The task is to find the share of S replaced by Se that brings the volume per atom of TaCu3S4 (P-43m) to 20.583 Å³, within 0.090 Å³. Each run is a PET-OMat-S+D3(BJ) calculation in UPET 0.3.1. Runs are available only at 0, 25, 50, 75 and 100 %.

The first run, at 75 %, gives 21.063 Å³. Too high so far. We cannot yet tell which way to move. The second run, at 25 %, yields 20.115 Å³.

Draw a straight line through the last two results. It meets the target near 50 %. We run the nearest setting, 50 %, and get 20.571 Å³. The target was 20.583 Å³. This result lies within the tolerance, so we stop after three runs.